Selecting from crystals of three elements by longitudinal speed of sound

Goal: among 13 crystals of three elements, a crystal with a longitudinal speed of sound of 3.730 km/s (within 0.200 km/s). Each candidate was run singly with PBE+D3 in CP2K. The table below records the mean nearest-neighbour distance of the candidates, taken from earlier calculations.

```
candidate	structure	mean nearest-neighbour distance (Å)
CsRbH2	R-3m	3.08
TeSO6	R-3	1.72
Cd3HgTe4	P-43m	2.84
In2BP3	I-4m2	2.32
AlInP2	R3m	2.42
MgCd3O4	Pm-3m	2.34
Cd2SeS	P-4m2	2.58
Lu2BiAs	R-3m	2.92
GaGeSn2	Cm	2.77
Mg3CdO4	Pm-3m	2.22
GaAgTe2	I-42d	2.69
Al2SbAs	P-4m2	2.55
Ga4SbP3	P-43m	2.43
```

The next candidate was chosen using earlier results for crystals of three elements, in which a larger mean nearest-neighbour distance mostly came with a lower longitudinal speed of sound.

1. Run 1 was on Mg3CdO4. The longitudinal speed of sound came to 7.292 km/s.
2. Result too high. Moved to a larger mean nearest-neighbour distance with Lu2BiAs (2.92 Å): 3.524 km/s.
3. From a straight line through the last two points, the target lay at a mean nearest-neighbour distance of about 2.88 Å. Cd3HgTe4, at 2.84 Å, was the closest match left, and it gave 3.010 km/s.
4. Contrary to the guide, Cd3HgTe4 gave a result further from the target, which showed that the mean nearest-neighbour distance was not all that counted. Search continued. Result too low. Moved to a smaller mean nearest-neighbour distance with GaAgTe2 (2.69 Å): 3.410 km/s.
5. A straight line through the last two results put the target at a mean nearest-neighbour distance of about 2.57 Å. Of those left, Cd2SeS came nearest (2.58 Å) and gave 3.821 km/s.

That matched the target of 3.730 km/s within the tolerance, and the search among crystals stopped here.